### Finding the biaxial strain in the (0001) plane that gives LuMnIn2Ni4 (R-3m) the wanted mean nearest-neighbour distance

At what biaxial strain in the (0001) plane does LuMnIn2Ni4 (R-3m) reach a mean nearest-neighbour distance of 2.592 Å, within 0.001 Å? To find out, I run calculations with PET-OMat-S in UPET 0.3.1. Runs are possible only at the following settings: -0.8, 0, +0.8 and +1.6 %.

I start at +1.6 %, which gives 2.586 Å.

The starting point was the extreme setting, and the value it produced was too low. Because no setting lies further out, the remaining candidates are all on one side. Running +0.8 % gives 2.592 Å. This meets the target of 2.592 Å within the tolerance, which ends the search.